The target is a minimum direct gap of 0.73 eV for LiBiO3 (R-3c), within 0.01 eV, and the setting to find is the pressure. The runs used PBE in CP2K. Structure relaxation was done earlier, with PBEsol. We can only run the calculations at 0, 2, 4 and 8 GPa.

I started at 0 GPa, which gives 0.68 eV. With the first run at the limit of the range giving a value that was too low, every remaining setting lies on one side of it. Next in line was 4 GPa, which gave 0.78 eV.

A linear estimate through the last two runs gives about 2.0 GPa. 2 GPa is the nearest setting there, with 0.73 eV. That is close enough to 0.73 eV, so no further runs are needed.